The aim is to find, among 12 crystals that contain potassium, a crystal whose effective electron mass comes to 0.125 mₑ within 0.020 mₑ. The effective electron mass of one candidate at a time is calculated with r2SCAN in VASP 6.6.1. The following table lists the candidates together with their minimum direct gap, which earlier calculations had already provided.

| candidate | structure | minimum direct gap (eV) |
|---|---|---|
| K6ZnS4 | P6_3mc | 2.4 |
| K2As4S7 | C2/c | 2.2 |
| KZr2AlO6 | Amm2 | 3.9 |
| K2CaSiO4 | I-42m | 4.4 |
| K2ZrO3 | Pnma | 4.4 |
| K3InCl6 | Fm-3m | 4.4 |
| RbKInAgCl6 | F-43m | 1.5 |
| KIn3P2Te2 | P-4m2 | 0.8 |
| KYZr2O6 | P4/mmm | 3.6 |
| KLaGeO4 | P4/nmm | 2.5 |
| KLaZrSnO6 | I-4 | 4.5 |
| KSn2BiO6 | Fm-3m | 1.7 |

Among crystals that contain potassium, earlier results indicate that a larger minimum direct gap mostly goes with a larger effective electron mass, so the search was steered by the minimum direct gap of each candidate.

A first calculation, for KSn2BiO6, returns 0.292 mₑ.

Since the value lies above the target, the search moves to a smaller minimum direct gap and takes RbKInAgCl6 (1.5 eV), which yields 0.297 mₑ.

The result for RbKInAgCl6 moved away from the target, against the rule of thumb, which shows that the minimum direct gap is not all that matters. The search continues from here. Since the value lies above the target, the search moves to a smaller minimum direct gap and takes KIn3P2Te2 (0.8 eV), which yields 0.134 mₑ.

With this the search ended, since this crystal meets the target of 0.125 mₑ, after three runs in total.